## Screening crystals that contain potassium for a target band gap

Which of 13 crystals that contain potassium has a band gap of 1.9 eV, within 0.2 eV? We calculate the band gap one candidate at a time with r2SCAN in GPAW 26.7.0.

From earlier calculations, the candidates have the following formation energies:

| candidate | formation energy (eV/atom) |
|---|---|
| K3NaFeCl6 (R-3m) | -1.866 |
| KS (P6_3/mmc) | -0.338 |
| K2TeOF4 (Cmcm) | -2.472 |
| KHf2InO6 (P4/mmm) | -2.687 |
| RbK2SbCl6 (Fm-3m) | -1.662 |
| KSrCO3F (P-6m2) | -2.606 |
| KZnP (P6_3/mmc) | -0.601 |
| KIn6Cu4 (P-6m2) | -0.066 |
| KMgF3 (cubic perovskite) | -3.568 |
| K2LiVS4 (Fddd) | -1.390 |
| K2PbPBr (Cmmm) | -0.733 |
| KI (CsCl type) | -1.781 |
| K2PO3F (Pnma) | -2.562 |

Earlier results for crystals that contain potassium show that a higher formation energy mostly goes with a smaller band gap, which guides the choice. The first candidate, K2TeOF4, gives 5.4 eV. Too high. A higher formation energy is needed, so K2LiVS4 (formation energy -1.390 eV/atom) is calculated, giving 1.8 eV. This is the crystal sought, found after two runs.